# The density of SnTe (CsCl type) as a function of pressure

Target: a density of 7.7 g/cm³ for SnTe (CsCl type), within 0.1 g/cm³. Setting: pressure. Method: HSE06 in VASP 6.6.1. Calculations are available only at 0, 2, 4 and 8 GPa.

At 0 GPa, the result is 7.1 g/cm³. Because pressure raises the density, a result that is too low points to 2 GPa. That setting gives 7.5 g/cm³. The direction is right. The step was not large enough, so we continue to 8 GPa. It gives 8.1 g/cm³. The last two runs suggest, by a straight line, about 4.0 GPa. The closest setting we can use is 4 GPa. It yields 7.7 g/cm³. This value is close enough to 7.7 g/cm³. The search is complete after four runs.

The following table gives every run in sequence.

```
pressure (GPa)  density (g/cm³)
0                           7.1
2                           7.5
8                           8.1
4                           7.7
```